The task is to find the biaxial strain in the (110) plane at which K2AgF4 (I4/mmm) has a mean nearest-neighbour distance of 2.2638 Å, within 0.0010 Å, using PBEsol calculations in GPAW. The calculations can only be run at a fixed set of settings: -1.5, -0.75, 0, +0.75 and +1.5 %.

The search opens at +1.5 %, with a result of 2.2809 Å. The result so far is too high, and physics points the way: stretching a crystal usually moves its atoms apart. Moving accordingly to +0.75 % gives 2.2748 Å.

The last two points, joined by a straight line, suggest about -0.60 %. Taking the nearest setting, -0.75 %, the result is 2.2636 Å. This lands close enough to the target of 2.2638 Å, and the search stops there.